A search among crystals of space group I-42d for a prescribed density

Which of 14 crystals of space group I-42d has a density of 4.52 g/cm³, to within 0.09 g/cm³? To answer this, candidates are calculated one after another with mBEEF in VASP. As a basis for the selection, the table lists the previously known mean atomic mass of each candidate.

<table>
<tr><th>candidate</th><th>mean atomic mass (u)</th></tr>
<tr><td>ZnGeSb2</td><td>95.4</td></tr>
<tr><td>LiGaSe2</td><td>58.7</td></tr>
<tr><td>GaAlP2</td><td>39.7</td></tr>
<tr><td>AgGaS2</td><td>60.4</td></tr>
<tr><td>CdSiAs2</td><td>72.6</td></tr>
<tr><td>MgZnS2</td><td>38.5</td></tr>
<tr><td>SiSnAs2</td><td>74.2</td></tr>
<tr><td>ZnSiAs2</td><td>60.8</td></tr>
<tr><td>SiPbAs2</td><td>96.3</td></tr>
<tr><td>GaAlAs2</td><td>61.6</td></tr>
<tr><td>ZnGeP2</td><td>50.0</td></tr>
<tr><td>ZnSiP2</td><td>38.9</td></tr>
<tr><td>Ga2GeSe</td><td>72.8</td></tr>
<tr><td>ZnBeS2</td><td>34.6</td></tr>
</table>

Since earlier results for crystals of space group I-42d show a higher density mostly where the mean atomic mass is higher, the candidates are chosen with this in view. LiGaSe2 is calculated first. Its density is 4.16 g/cm³. Since the result is too low, the search moves to a higher mean atomic mass. The candidate GaAlAs2, whose mean atomic mass is 61.6 u, gives 4.46 g/cm³. This result matches the target within the tolerance, so the crystal is the one being looked for. The search required two runs.